The task was to identify which of 11 crystals that contain nitrogen has an effective electron mass of 0.108 mₑ within 0.010 mₑ. The effective electron mass was computed successively for individual candidates with PBE+D3 in CP2K. The structures entering these calculations had been optimized with PBE.

The following table gives the minimum direct gap of the candidates, taken from earlier calculations.

```
candidate   structure  minimum direct gap (eV)
Ge3Sn3N8           R3                    0.579
Al2Ga3InN6         Cm                    1.618
Al3Ga2InN6         Cm                    2.024
Si3Ge3N8         Imm2                    2.054
Al2InN3            Cm                    1.826
AlGa3In2N6       P3m1                    0.498
Mg3N2O8        P2_1/c                    4.993
Al2GaIn3N6         Cm                    0.843
Al4GaBN6           Cm                    3.454
AlGa4In3N8         Pm                    0.639
AlGa5N6            Cm                    2.030
```

Earlier results for crystals that contain nitrogen show that those with a larger minimum direct gap mostly have a larger effective electron mass. This trend was used to guide the choice among the candidates.

We began with Ge3Sn3N8, for which the effective electron mass is 0.144 mₑ. To lower the result, we selected a crystal with a smaller minimum direct gap: AlGa3In2N6, at 0.498 eV. Its calculation yields 0.104 mₑ. With the tolerance met, this crystal is identified as the one sought.